The target is an effective hole mass of 1.53 mₑ, within 0.09 mₑ. The candidates are 13 crystals that contain potassium. One candidate at a time is calculated with PBEsol in GPAW. The table below lists one value per candidate. That value is the band gap, taken from earlier calculations.

| candidate | band gap (eV) |
|---|---|
| KLuS2 (R-3m) | 2.1 |
| K3NaW2O6 (P-3) | 2.0 |
| KNaNiF4 (I4mm) | 0.5 |
| KNaTeO3 (P3) | 3.5 |
| K2Ge2I3Br3 (Cm) | 0.6 |
| CsKH2F4 (I422) | 6.5 |
| KYHf2O6 (Amm2) | 4.0 |
| Rb2KAsCl6 (Fm-3m) | 3.4 |
| CsKZnSe2 (P-4m2) | 0.7 |
| K2ScTlBr6 (Fm-3m) | 2.7 |
| RbKSe3 (Cm) | 0.6 |
| CsKAgBiI6 (F-43m) | 0.6 |
| K2NaSb (P6_3mc) | 0.4 |

Among crystals that contain potassium, a larger band gap mostly goes with a larger effective hole mass. This rule comes from earlier results. It is used to pick the next candidate. The first candidate is CsKH2F4. Its effective hole mass comes out as 2.92 mₑ. The value is too high. The search moves to a smaller band gap. For Rb2KAsCl6, with 3.4 eV, the result is 1.48 mₑ. The crystal matches the target within the tolerance. No further candidates are needed.